The task is to find the pressure at which the mean nearest-neighbour distance of Sb (Pm-3m) reaches 3.0244 Å, within 0.0050 Å. Each run is an r2SCAN calculation in GPAW. Only the settings 0, 2, 4, 6 and 8 GPa are supported for runs.

A first calculation at 0 GPa gives 3.0809 Å. It is known that pressure usually brings the atoms closer together. As the value so far is too high, 2 GPa is the appropriate next setting. It yields 3.0484 Å. The last two runs define a straight line that meets the target at about 3.5 GPa. The nearest possible setting, 4 GPa, yields 3.0213 Å. This value is close enough to the target, and the search stops here.